# Selecting from crystals that contain gallium a crystal with a wanted isotopically pure lattice thermal conductivity at 300 K

Among 14 crystals that contain gallium, we seek an isotopically pure lattice thermal conductivity at 300 K of 114 W/(m K), within 2 W/(m K). Each trial is one PET-OMAD-S calculation in UPET 0.3.1.

From earlier calculations, the candidates have the following values of transverse speed of sound.

```
candidate,transverse speed of sound (km/s)
Ga3In2P5 (R3m),2.840
GaIn3Cd2O8 (R-3m),2.388
Ga3InAs4 (P-43m),2.459
GaAs (Pa-3),2.571
Al2GaN3 (I-4m2),5.065
GaIn3P4 (P-43m),2.630
Ga3InP4 (P-43m),2.989
GaCd2AgSe4 (I-42m),1.740
Ga4SbAsP2 (I-42m),2.823
Al2Ga3InN6 (P-4m2),4.022
GaInN2 (R3m),3.214
Ga2In5As7 (R3m),2.193
Ga3In2As2P3 (R3m),2.627
GaCuO2 (R-3m),2.971
```

Use the trend found earlier for crystals that contain gallium: a higher transverse speed of sound mostly means a higher isotopically pure lattice thermal conductivity at 300 K.

The search begins with Al2Ga3InN6, giving 65 W/(m K).

The result is below the target, so we move to a higher transverse speed of sound and take Al2GaN3, at 5.065 km/s. Result: 115 W/(m K).

Its value matches 114 W/(m K) within the tolerance, so this is the crystal looked for.